## Selecting from crystals that contain silver by elastic constant C12

The task is to find, among 10 crystals that contain silver, one whose elastic constant C12 equals 141 GPa within 4 GPa. Calculations with PBEsol in the unnamed plane-wave code are done one candidate at a time. The formation energy of each candidate is known from earlier calculations. The values are listed below.

\begin{tabular}{lrr}
\hline
candidate & structure & formation energy (eV/atom) \\
\hline
Zr3Al3Ag2Pd & P-62m & -0.48 \\
MgAg2SnSe4 & I-42m & -0.44 \\
TiAl2Ag & P-6m2 & -0.24 \\
NiCu2Ag & I4/mmm & 0.13 \\
InFeAgPd & F-43m & 0.02 \\
TiAlCuAg & P4mm & -0.17 \\
AgMo3 & Cu3Au type & 0.38 \\
AgPdSn2 & P-3m1 & -0.29 \\
NiAg & R-3m & 0.28 \\
Cs5AgTe3 & P-62m & -0.81 \\
\hline
\end{tabular}

Earlier results for crystals that contain silver show a pattern. Those with a higher formation energy mostly have a higher elastic constant C12. This guides the choice of candidates. First, Zr3Al3Ag2Pd is calculated. Its elastic constant C12 is 87 GPa. Too low. We move to a higher formation energy and select TiAlCuAg, with -0.17 eV/atom. There the value is 87 GPa. The value is too low. A higher formation energy is called for, so NiCu2Ag comes next (0.13 eV/atom). The result is 142 GPa. The result matches the target of 141 GPa. This crystal is the one sought.